To identify which of 13 crystals of space group C2/c has a band gap on the k-point mesh of 5.3 eV within 0.1 eV, we compute the band gap on the k-point mesh of individual candidates sequentially with PBE+U in VASP 6.6.1. A gap below 0.1 eV counts as zero. The formation energy of each candidate, known from earlier calculations, is listed below.

```
candidate   formation energy (eV/atom)
CdCoAs2O7                        -1.58
Ca3MnRhO6                        -2.56
RbMnW2O8                         -2.13
GdB3O6                           -3.16
Ta2MnFe2O8                       -2.62
LiV2CuO6                         -2.15
Ca3CoSi2O8                       -3.11
TaCoPbO5                         -2.25
MnZnCrO4                         -2.12
MnAg2Se2O8                       -1.15
YMnTeO6                          -2.42
Nb2Mn2NiO8                       -2.47
VAu2O3                           -1.27
```

For crystals of space group C2/c, prior data suggest that the formation energy and the band gap on the k-point mesh move in opposite directions: a higher formation energy mostly coincides with a smaller band gap on the k-point mesh. This relation is used to guide the search. The first candidate is MnZnCrO4, with a calculated band gap on the k-point mesh of 1.2 eV. This result is too low, so a crystal with a lower formation energy is chosen next: GdB3O6, with a formation energy of -3.16 eV/atom. It gives 5.3 eV. This crystal is therefore the one sought, and the search ends after two runs.